Our target is a density of 9.340 g/cm³, within 0.300 g/cm³, among 10 crystals that contain platinum. Candidates are calculated one at a time with PBE in VASP 6.6.1.

The table below gives the mean atomic mass of each candidate, which is known beforehand.

| candidate | mean atomic mass (u) |
|---|---|
| MnNi2Pt (P2/m) | 92 |
| Mn2Fe3Ni4Pt (P4mm) | 71 |
| MnNi3Pt4 (P4mm) | 126 |
| LaInPtSi2 (Pmm2) | 101 |
| Al8Ni2PtRu (C2) | 52 |
| In2Pt10CS (Pmmm) | 159 |
| Zn3Pt3SiSn (Amm2) | 116 |
| Fe2CoPt (Pmmm) | 91 |
| Zn3Pt4Sn3 (P2/m) | 133 |
| LaGa2FePt (I-4m2) | 106 |

In earlier results for crystals that contain platinum, candidates with a higher mean atomic mass mostly also had a higher density, so we let the mean atomic mass steer the search.

First in line is Zn3Pt3SiSn. Its density is 12.016 g/cm³. Being above the target, this calls for a candidate with a lower mean atomic mass. Fe2CoPt, at 91 u, gives 11.875 g/cm³. The value lies above the target, so we move to Mn2Fe3Ni4Pt, whose lower mean atomic mass of 71 u should help. It gives 9.548 g/cm³. The result falls within the tolerance, so this is the crystal the search was after.